The task is to find, among 11 crystals of space group R3m, a crystal with a maximum zone-centre phonon frequency without LO shift of 854 cm⁻¹, within 20 cm⁻¹. We calculate the maximum zone-centre phonon frequency without LO shift for one candidate after another, with PET-OMAD-S in UPET. From earlier calculations, the mean nearest-neighbour distance of each candidate is already known. The values are listed below.

| candidate | mean nearest-neighbour distance (Å) |
|---|---|
| TaZnSb2 | 2.631 |
| Cd5Se4S | 2.599 |
| Ge7Sn3 | 2.532 |
| Ti3Ta2Nb2N7 | 2.136 |
| Al2GaIn2As5 | 2.501 |
| TiWCN | 2.115 |
| Sc2AlIn2N5 | 2.212 |
| Si3Pb2C5 | 1.976 |
| Ga5In2As7 | 2.475 |
| TiWSiC | 2.236 |
| MgPbTeSe | 2.908 |

Earlier results for crystals of space group R3m show that those with a larger mean nearest-neighbour distance mostly have a lower maximum zone-centre phonon frequency without LO shift. We use this to guide the choice of candidates.

1. For Al2GaIn2As5, the first crystal we calculate, the maximum zone-centre phonon frequency without LO shift is 362 cm⁻¹.
2. This is too low, so we turn to a crystal with a smaller mean nearest-neighbour distance: TiWCN, whose mean nearest-neighbour distance is 2.115 Å. It gives 718 cm⁻¹.
3. Since the value is too low, the next candidate should have a smaller mean nearest-neighbour distance. We take Si3Pb2C5, with 1.976 Å, which gives 851 cm⁻¹.

Since this falls within the tolerance, this crystal is the answer, found after three runs.